CuRhO2 (R-3m): search over share of Rh replaced by In for a target density

Target for CuRhO2 (R-3m): a density of 6.62 g/cm³, within 0.04 g/cm³. I change the share of Rh replaced by In and calculate each setting with PET-OMAD-S in UPET. I can only run the calculations at 0, 33.3, 66.7 and 100 %.

I started at 100 % and got 6.40 g/cm³.
My starting point was already at the end of the range, and the result there was too low. That leaves only one direction to go, so the next run was 66.7 %, which gave 6.62 g/cm³.
That matches 6.62 g/cm³ within tolerance. Done.